We want to find the biaxial strain in the (001) plane at which GaAs (zinc blende) has a mean nearest-neighbour distance of 2.490 Å, give or take 0.001 Å. The runs use GFN1-xTB in tblite. The set of settings that can be run is fixed to -1.2, 0, +1.2 and +2.4 %.

We start at 0 % and get 2.501 Å.

The result so far is too high. Since stretching a crystal usually moves its atoms apart, the next run moves to -1.2 %, which gives 2.491 Å. This is within the tolerance of the target, so the search stops here.